## Among crystals that contain hydrogen: which crystal has the shear modulus we need

We have 14 crystals that contain hydrogen to choose from. We want one with a shear modulus of 12.1 GPa, give or take 2.0 GPa. Each candidate is calculated in turn with LDA in VASP 6.6.1. We already know the volume per atom of each candidate from earlier calculations:

```
candidate           volume per atom (Å³)
YH2 (fluorite)                    11.150
BaCaLi2H6 (Fm-3m)                 10.404
CaMgFeH6 (F-43m)                   7.875
LiH (rock salt)                    7.476
NaLi3H4 (Pm-3m)                    9.107
KH (rock salt)                    20.484
HfTiH4 (P4/mmm)                    7.585
BaSr2Al3Si3H3 (R3)                18.564
BaH2 (fluorite)                   19.695
LaH2 (fluorite)                   14.316
K2HCl (P4/mmm)                    25.876
HgH2 (rutile)                     13.413
AlH3 (R-3c)                        7.773
CsKHI (P4mm)                      39.172
```

Earlier results give us a rule of thumb for crystals that contain hydrogen. When the volume per atom is larger, the shear modulus is mostly lower. This guides which candidate we try.

We begin with BaCaLi2H6 and get 52.2 GPa. This is too high, so we go to a crystal with a larger volume per atom. That is K2HCl, with 25.876 Å³. Its result is 11.8 GPa. That is close enough to 12.1 GPa. This crystal is the one we wanted.